# Search over share of Al replaced by Ga for a target volume per atom in LiAlO2 (R-3m)

We run the unnamed code with revPBE at several values of the share of Al replaced by Ga until the volume per atom of LiAlO2 (R-3m) lies within 0.05 Å³ of 8.49 Å³. The setup permits runs at 0, 33.3, 66.7 and 100 %. No intermediate or further settings enter the calculation.

At 33.3 %, the first calculation yields 8.79 Å³. Too high. A single run gives no direction, so we add a run at 0 %, which yields 8.47 Å³. With this result inside the tolerance around the target of 8.49 Å³, the search concludes after two runs.